Target density of TaNb5N6 (P-62m) and the corresponding share of Nb replaced by V

For TaNb5N6 (P-62m), the share of Nb replaced by V that brings the density to 8.849 g/cm³ within 0.070 g/cm³ was sought through calculations with PBEsol in VASP. Runs are restricted to the settings 0, 20, 60, 80 and 100 %.

The search was begun at 80 %, where 8.553 g/cm³ was obtained.

As the value was too low and the direction of change was not yet known, a second run was made at 60 %. It gave 8.845 g/cm³. The target of 8.849 g/cm³ was thus met within the tolerance, and no further runs were made.